This memo tracks a search: for TaWMo2C4 (P3m1), what biaxial strain in the (0001) plane brings the density to 11.798 g/cm³ within 0.030 g/cm³? Each run uses PBEsol in Quantum ESPRESSO 7.5. The choice is restricted to the settings we can actually run, which are -1, 0, +1 and +2 %.

First up is 0 %, giving 11.995 g/cm³.
So far the result is too high. We know that stretching a crystal usually lowers its density, so that points to +2 % as the next setting. It gives 11.612 g/cm³.
A linear estimate from the last two points puts the target near +1.0 %, so we run the closest setting, +1 %, and get 11.801 g/cm³.
That result is within the tolerance, which wraps up the search after three runs.